The aim is to find the share of Sc replaced by Y at which the lattice parameter c of ScAlInN3 (P3m1) reaches 7.851 Å, within 0.010 Å. This is determined by calculations with SevenNet-0+D3(BJ) in SevenNet. Runs can be carried out at 0, 25, 50, 75 and 100 % and at no other settings.

The first setting tested was 50 %, giving 7.799 Å. As the result lies below the target and the trend is not yet known, a second point was calculated at 0 %, with the result 7.674 Å. Joining the last two results by a straight line puts the target at roughly 71 %. At 75 %, the nearest available setting, the result was 7.856 Å. With this result inside the tolerance, the search was concluded after three runs.